Which of 10 crystals of space group P4mm that contain germanium comes to a maximum atomic spin moment of 6.656 μB, within 0.200 μB? Calculations with PBEsol in VASP, made one candidate at a time, answer this.

The table below lists the mean nearest-neighbour distance of each candidate, taken from earlier calculations.

| candidate | mean nearest-neighbour distance (Å) |
|---|---|
| V2Mn2SiGe | 2.37 |
| EuIn2SiGe | 2.82 |
| Mn2Al2SiGe | 2.45 |
| Ni2Ru2SiGe | 2.35 |
| NiIrRuGe | 2.55 |
| EuIn2Ge2 | 2.84 |
| CoIr3Si2Ge2 | 2.43 |
| CoPdSiGe | 2.41 |
| PtRuSiGe | 2.48 |
| Mn3GaCo3Ge | 2.43 |

Earlier results for crystals of space group P4mm that contain germanium show that those with a larger mean nearest-neighbour distance mostly have a larger maximum atomic spin moment, and I used this to guide the choice.

A first calculation for CoIr3Si2Ge2 gave 0.644 μB. As the result was below the target, the next candidate needed a larger mean nearest-neighbour distance. EuIn2Ge2, with 2.84 Å, gave 6.576 μB. Its value matches the target of 6.656 μB within the tolerance, so this is the crystal I was looking for.